Matching a set transverse speed of sound within a group of crystals of space group P4/mmm

We look among 10 crystals of space group P4/mmm for a transverse speed of sound of 3.5 km/s within 0.1 km/s, calculating one candidate after another with MACE-MPA-0 in MACE. Known mean nearest-neighbour distances of the candidates, from earlier calculations:

```
candidate  mean nearest-neighbour distance (Å)
Nb5Mo3                                    2.78
CuIr                                      2.66
HfNiSi2                                   2.68
Fe8Co7Ni                                  2.47
Cd2SO                                     2.56
ZrNiSi2                                   2.69
NaLaZr2O6                                 2.24
Ba2ZrRuO6                                 2.22
TiSnPb2O6                                 2.15
FeNiAu2                                   2.74
```

Guide: for crystals of space group P4/mmm, earlier results show a lower transverse speed of sound mostly where the mean nearest-neighbour distance is larger.

The first run, for HfNiSi2, gives 2.6 km/s.

Below the target, so a smaller mean nearest-neighbour distance is needed: NaLaZr2O6, at 2.24 Å, gives 3.7 km/s.

Too high. Next is Fe8Co7Ni, whose mean nearest-neighbour distance is larger (2.47 Å). Result: 3.5 km/s.

This matches 3.5 km/s within the tolerance, so this crystal is the one looked for.